Using r2SCAN in the unnamed plane-wave code, we look for the biaxial strain in the (001) plane at which In3TlBi3Sb (Amm2) reaches a mean nearest-neighbour distance of 3.069 Å, allowing a deviation of 0.002 Å. It is worth keeping in mind that the runs are limited to a fixed set of settings, namely -1.5, 0, +1.5 and +3 %.

We start at 0 % and obtain 3.056 Å. Our current result is too low. We know from physics that stretching a crystal usually moves its atoms apart. This points to +3 % as the next setting, and the calculation gives 3.084 Å. From a straight line through the two latest points, the target should lie near +1.4 %. The closest setting available, +1.5 %, yields 3.069 Å. This is within the tolerance of the target, so the search ends here.